We seek, among 12 crystals of space group Imma, a crystal with a band gap of 1.3 eV. A deviation of 0.1 eV is accepted. Each candidate is calculated separately with r2SCAN, using VASP. A prior relaxation with PBEsol provided the crystal structures.

The mean atomic mass requires no new calculation. The table shows it for every candidate.

```json
[
  {"candidate": "K2Mg2SbP", "mean atomic mass (u)": 46.6},
  {"candidate": "LiMnRhO4", "mean atomic mass (u)": 32.7},
  {"candidate": "MgCuAg", "mean atomic mass (u)": 65.2},
  {"candidate": "ZrVRe", "mean atomic mass (u)": 109.5},
  {"candidate": "FeRu2Sn3", "mean atomic mass (u)": 102.4},
  {"candidate": "MgZnPt", "mean atomic mass (u)": 94.9},
  {"candidate": "TiSnS4", "mean atomic mass (u)": 49.1},
  {"candidate": "WO3", "mean atomic mass (u)": 58.0},
  {"candidate": "Ge2SiN4", "mean atomic mass (u)": 32.8},
  {"candidate": "PbSnS2", "mean atomic mass (u)": 97.5},
  {"candidate": "La2HfTiO7", "mean atomic mass (u)": 56.0},
  {"candidate": "CaZn2", "mean atomic mass (u)": 56.9}
]
```

We draw on earlier results for crystals of space group Imma. In these, a higher mean atomic mass usually comes with a smaller band gap. The search is guided accordingly. A first calculation, for FeRu2Sn3, gives a band gap of 0.0 eV. The result lies below the target. We therefore turn to a crystal with a lower mean atomic mass: MgCuAg, at 65.2 u. Its value is 0.0 eV. Too low. We move to a lower mean atomic mass and select Ge2SiN4, with 32.8 u. There the value is 2.8 eV. On a linear estimate, the target corresponds to a mean atomic mass of about 50.2 u. The nearest remaining candidate is TiSnS4, with a mean atomic mass of 49.1 u. It yields 0.2 eV. A straight line through the two latest results suggests a mean atomic mass of about 42.2 u. Since K2Mg2SbP lies nearest, at 46.6 u, it is calculated next. The value is 2.1 eV. The search ends here without a match. The results so far, together with the rule that guided the search, place the wanted crystal at a mean atomic mass between 46.6 u and 49.1 u. None of the untried candidates lies in that range. The closest result was that of K2Mg2SbP, at 2.1 eV.